Which of 10 crystals of two elements has a band gap of 2.394 eV, within 0.200 eV? To answer this, the band gap is computed for each candidate in turn, with G0W0@PBE in VASP 6.6.1. Structural relaxation preceded these calculations and was performed with LDA. The candidates and their known mean atomic mass are listed below.

```
candidate	mean atomic mass (u)
ScN (P6_3/mmc)	29
SrSe (rock salt)	83
ZnTe (wurtzite)	96
HfO2 (P2_1/c)	70
NaF (P6_3/mmc)	21
SnS2 (I-42d)	61
MgO (rock salt)	20
CdTe (wurtzite)	120
GeS2 (I-42d)	46
SiGe (P3m1)	50
```

The choice was guided by a trend found in earlier results for crystals of two elements: where the mean atomic mass is higher, the band gap is mostly smaller. The first candidate is HfO2, with a calculated band gap of 5.707 eV. To lower the result, a candidate with a higher mean atomic mass is selected: CdTe (120 u), giving 1.580 eV. Since the result is too low, ZnTe is chosen next for its lower mean atomic mass of 96 u. Its calculated value is 2.467 eV. This crystal is therefore the one sought.